Finding a crystal with a given maximum zone-centre phonon frequency without LO shift among crystals of space group P-6m2

The aim was to find, among 9 crystals of space group P-6m2, one whose maximum zone-centre phonon frequency without LO shift is 599 cm⁻¹ to within 9 cm⁻¹, calculating candidates one after another with SevenNet-l3i5 in SevenNet.

Earlier calculations provide the mean nearest-neighbour distance for the candidates, as summarised in the table.

```
candidate  mean nearest-neighbour distance (Å)
Sc4AlGeC2                               2.4715
YSc2AlO6                                2.0328
Ga2CdSnO6                               2.0434
Al2CdSnO6                               2.0111
In2CdSnO6                               2.0981
ZnCr4SiC2                               2.1249
Na2TaZnO4                               2.0449
Sc2NiGeN4                               1.9876
Ni2AuSn                                 2.5251
```

Since crystals of space group P-6m2 with a larger mean nearest-neighbour distance have mostly shown a lower maximum zone-centre phonon frequency without LO shift in earlier results, the candidates are chosen with this in mind.

A first calculation for In2CdSnO6 yields a maximum zone-centre phonon frequency without LO shift of 640 cm⁻¹. Too high, so a larger mean nearest-neighbour distance was needed next. Sc4AlGeC2, with a mean nearest-neighbour distance of 2.4715 Å, yields 552 cm⁻¹. The result is under the target, so the next choice was ZnCr4SiC2, with its smaller mean nearest-neighbour distance of 2.1249 Å. It gives 605 cm⁻¹. That is close enough to the target, 599 cm⁻¹, and the search ends with this crystal after three runs.